## Screening sheets that contain tin by minimum direct gap

Target: a minimum direct gap of 0.35 eV, within 0.08 eV. Candidates: 9 sheets that contain tin. Each is calculated in turn with rVV10 in the unnamed plane-wave code. The table lists the mean nearest-neighbour distance of each candidate, taken from earlier calculations.

| candidate | form | mean nearest-neighbour distance (Å) |
|---|---|---|
| HfSn3S8 | 3 layers | 2.60 |
| SnBiSbSe4 | 2 layers | 2.94 |
| ZrSnS4 | single layer | 2.59 |
| SnAs2Te2Se2 | single layer | 2.84 |
| GeSnBi4S8 | single layer | 2.78 |
| GeSnF4 | 2 layers | 2.02 |
| CdSnSeS | 2 layers | 2.64 |
| SnO | 2 layers | 2.16 |
| SnSb2Te4 | 2 layers | 3.11 |

Earlier results for sheets that contain tin show that those with a larger mean nearest-neighbour distance mostly have a smaller minimum direct gap. This guides the choice of candidate. The first candidate is GeSnF4, with a minimum direct gap of 4.05 eV. The result exceeds the target, so a crystal with a larger mean nearest-neighbour distance follows. SnSb2Te4, with 3.11 Å, gives 0.36 eV. The result lies within the tolerance, so this is the crystal being sought.